**Finding the share of P replaced by As at which Au2P3 (C2/m) reached a chosen lattice parameter a**

For Au2P3 (C2/m), we looked for the share of P replaced by As at which the lattice parameter a was 5.899 Å, give or take 0.001 Å. We ran r2SCAN in VASP 6.6.1 at one setting after another. We restricted ourselves to 0, 5.56, 8.33 and 16.67 %, because no calculations could be carried out at any other setting.

At 5.56 %, the first calculation gave 5.895 Å. The result was too low. With only one point we could not know which way to go, so a second run at 0 % followed. It gave 5.888 Å. A linear estimate from the last two runs put the target near 8.7 %. We used 8.33 %, the closest setting we could take, and obtained 5.899 Å. That was close enough, and the search ended here.